**Determination of the strain along [0001] under uniaxial stress at which Mn3Al3Ir2 (P-6m2) attains a prescribed uniaxial stress**

This problem asks for the strain along [0001] under uniaxial stress that brings the uniaxial stress of Mn3Al3Ir2 (P-6m2) to 2.0 GPa, within 0.4 GPa. Each run is a SevenNet-0 calculation in SevenNet. The settings for which runs can be made are limited to -2, -1, +1 and +2 %. Values between or beyond these cannot be calculated.

Starting at -2 %, the calculation gives -4.0 GPa. With the value too low, the choice of the next setting follows from physics: more stretching needs more tensile stress. The run at +1 % gives 1.9 GPa. This is within the tolerance, and the search ends here.